Task: find the pressure at which the lattice parameter b of GaIn2BN4 (Cm) reaches 3.2132 Å, within 0.0030 Å. Calculations with PET-OMAD-S in UPET answer this. Runs are possible only at 0, 2, 4 and 6 GPa.

Run 1 is at 0 GPa: 3.2539 Å. The value is too high. Since pressure usually shortens the lattice parameters, the next run uses 2 GPa, which gives 3.2325 Å. The last two runs, joined by a straight line, meet the target at roughly 3.8 GPa. The next run is at 4 GPa: 3.2141 Å. That meets the target within the tolerance. The search stops here after three runs.